# Finding the right pressure for a chosen mean nearest-neighbour distance in ZrNbV2Si4 (Pmm2)

The aim here is to find the pressure at which ZrNbV2Si4 (Pmm2) has a mean nearest-neighbour distance of 2.504 Å, give or take 0.002 Å, using calculations with r2SCAN in GPAW. Only certain settings are open to the calculations here, namely 0, 4, 8 and 12 GPa.

The opening run is made at 0 GPa and returns 2.520 Å. Because pressure usually brings the atoms closer together, a value that is too high points towards 4 GPa. Running that setting yields 2.505 Å. That is within the tolerance, so the search stops here.